Goal: an ionisation energy of 4.337 eV, within 0.100 eV, among 11 films with (11-20) faces that contain nitrogen. Method: PBE in Quantum ESPRESSO 7.5, applied to one candidate after another.

Earlier calculations give the mean nearest-neighbour distance of each candidate. The table lists these values.

| candidate | crystal structure | film | mean nearest-neighbour distance (Å) |
|---|---|---|---|
| ScAlGaN3(11-20) | P3m1 | 9.2 Å | 1.9318 |
| Ca2NF(11-20) | R-3m | 7.1 Å | 2.2930 |
| B2PN(11-20) | P3m1 | 4.3 Å | 1.5999 |
| BN(11-20) | wurtzite | 8.9 Å | 1.5120 |
| Sr2N(11-20) | R-3m | 7.7 Å | 2.3836 |
| Al2InN3(11-20) | P3m1 | 4.9 Å | 1.8823 |
| ScGaN2(11-20) | P3m1 | 8.5 Å | 1.9620 |
| Sc2Al5N7(11-20) | – | 11 Å, Sc at the surface | 1.9205 |
| GaAlN2(11-20) | P3m1 | 6.3 Å | 1.8548 |
| Sc2AlInN4(11-20) | P3m1 | 3.5 Å | 1.9427 |
| Al5In2N7(11-20) | – | 11 Å, In at the surface | 1.9288 |

The trend holds within films with (11-20) faces that contain nitrogen. Earlier results link a larger mean nearest-neighbour distance to a lower ionisation energy in most cases. So the mean nearest-neighbour distance guides the choice.

We start with GaAlN2(11-20). The result is 5.833 eV.

The last result is too high. So the next candidate has a larger mean nearest-neighbour distance: ScGaN2(11-20), at 1.9620 Å. It gives 4.354 eV.

That crystal meets the target of 4.337 eV. The search ends after two runs.